A shear modulus of 26.8 GPa, within 0.9 GPa, is the target for a search among 14 crystals of space group R3m that contain sulfur. Each candidate is calculated in turn with PET-OMat-S+D3(BJ) in UPET 0.3.1.

Listed below is the formation energy of every candidate, as known from earlier calculations.

| candidate | formation energy (eV/atom) |
|---|---|
| Zn3CdSeS3 | −0.7576 |
| Mo2TeSeS2 | −0.7133 |
| Bi2TeSeS | −0.3818 |
| Zn2HgS3 | −0.6136 |
| YBiSe2S | −1.2219 |
| Cd3HgSe3S | −0.4724 |
| MoTeS | −0.6029 |
| Al4TeSe2S | −0.5830 |
| Zn2BeS3 | −0.9194 |
| Sb2Te2S | −0.1665 |
| Cd3HgTe3S | −0.3349 |
| Hg5TeSe2S2 | −0.1359 |
| BiSb3Te4S2 | −0.1983 |
| Bi2Sb2Se3S3 | −0.3508 |

The choice is guided by earlier results for crystals of space group R3m that contain sulfur, in which a higher formation energy mostly came with a lower shear modulus.

1. The shear modulus of Cd3HgTe3S, taken first, comes out as 12.8 GPa.
2. With the result too low, Zn3CdSeS3 is calculated next, as its formation energy of −0.7576 eV/atom is lower. The value obtained is 26.6 GPa.

This is the crystal that was looked for. The search is concluded after two runs.